Among 10 crystals of space group C2/m, one with a band gap of 3.728 eV to within 0.100 eV was sought. Candidates were calculated one at a time with r2SCAN+D3(BJ)-ATM in the unnamed code.

Listed below is the formation energy for each candidate, as known from earlier calculations.

```
candidate   formation energy (eV/atom)
TeH4C9N2                          0.13
H4C9SN2                           0.08
Nb2PdSe2S4                       −0.97
VWS4                             −1.03
Ba6NO3F2                         −2.57
Li2GaInO4                        −2.07
Ba2TaBiO6                        −2.81
GaInCu2O4                        −1.40
MgZnH4O4                         −1.58
KNbO3                            −2.69
```

Among crystals of space group C2/m, a higher formation energy has mostly gone with a smaller band gap in earlier results, and the choice of candidates follows this trend.

To begin, H4C9SN2 is taken, giving a band gap of 0.718 eV.

Below target. Next is MgZnH4O4, chosen for its lower formation energy (−1.58 eV/atom), with the result 3.741 eV.

Hence this crystal is the one being looked for, and no further candidates need to be examined.